A target work function among films that contain silicon

Which of 13 films that contain silicon has a work function of 4.582 eV, within 0.040 eV? We calculate the work function candidate by candidate with r2SCAN in VASP.

The table below lists the mean nearest-neighbour distance of each candidate from earlier calculations.

\begin{tabular}{lrrr}
\hline
candidate & crystal structure & film & mean nearest-neighbour distance (Å) \\
\hline
WSiC2(11-20) & R3m & 7.7 Å & 1.888 \\
CoNi3Si4(010) & Pmc2\_1 & 11.3 Å & 2.243 \\
HfMo2Si6(001) & C222 & 6.5 Å & 2.522 \\
YbSi(001) & Cmcm & 7.7 Å & 2.719 \\
Cd3Os4Si3(100) & C2/m & 21.0 Å & 2.513 \\
Hf2Ni3Si4(110) & Cmce & 9.6 Å & 2.369 \\
NiRuSi2(010) & Pmn2\_1 & 5.5 Å & 2.315 \\
TiNbSi2Ge2(100) & C2 & 6.4 Å & 2.569 \\
Ru2SiGe(001) & P2\_1 & 14.3 Å & 2.401 \\
NiSi(110) & P4/mmm & 9.2 Å & 2.406 \\
HfTa2Si6(001) & C222 & 19.9 Å & 2.583 \\
WSi2(110) & I4/mmm & 6.8 Å & 2.525 \\
MoSiGe(010) & Fdd2 & 4.4 Å & 2.505 \\
\hline
\end{tabular}

Among films that contain silicon, a larger mean nearest-neighbour distance has mostly gone together with a smaller work function in earlier results, and the search makes use of this. We start with Cd3Os4Si3(100). The calculation gives 3.829 eV. The result lies below the target. We move to a smaller mean nearest-neighbour distance and choose CoNi3Si4(010) (2.243 Å), which yields 4.345 eV. Since the result is too low, we go to a smaller mean nearest-neighbour distance: WSiC2(11-20), at 1.888 Å, gives 4.586 eV. The value meets the target of 4.582 eV within the tolerance, so this crystal is the one we want.